### A search among crystals that contain zinc for a given volume per atom

Among 13 crystals that contain zinc, one with a volume per atom of 16.453 Å³, within 0.600 Å³, is sought. Candidates are calculated one at a time with WC in GPAW.

The candidates and their known mean atomic mass are these:

```
candidate           mean atomic mass (u)
Zn3SeS2 (I-4m2)                     56.5
ZnO (CsCl type)                     40.7
LaZnAl (P-6m2)                      77.1
NbZn3 (Cu3Au type)                  72.3
ZnTe (zinc blende)                  96.5
MgZnCdSe3 (P3m1)                    73.2
ZnBeS2 (P3m1)                       34.6
MgZnCdS3 (P3m1)                     49.7
LiZnSb (P6_3mc)                     64.7
ZnCdO2 (R3m)                        52.4
Mg2ZnCdSeS3 (Amm2)                  50.2
MgZn3S4 (P-43m)                     43.6
MgZnCdTe3 (P3m1)                    97.5
```

For crystals that contain zinc, earlier results show that a higher mean atomic mass mostly goes with a larger volume per atom, and this guides the choice.

The search starts with MgZnCdSe3, which gives 25.484 Å³. Since the result lies above the target, the next candidate should have a lower mean atomic mass. The choice is MgZn3S4 (43.6 u), giving 20.020 Å³. Since the result is too high, ZnBeS2 is taken next, with its lower mean atomic mass of 34.6 u. It gives 16.714 Å³. The crystal sought is thus found, its value meeting the target of 16.453 Å³ within the tolerance.